**Co (fcc): thickness of a film with (111) faces required for a target mean nearest-neighbour distance**

For Co (fcc), the thickness of a film with (111) faces giving a mean nearest-neighbour distance of 2.4770 Å within 0.0010 Å is located with EAM calculations in LAMMPS. Runs exist for 6.1, 8.1, 10.2 and 12.2 Å and for no other setting.

The first run, at 8.1 Å, gives 2.4626 Å.

The value is too low. Since a single run gives no direction, a second run follows at 10.2 Å, giving 2.4776 Å. With 2.4776 Å at 10.2 Å, the target of 2.4770 Å is reached after two runs.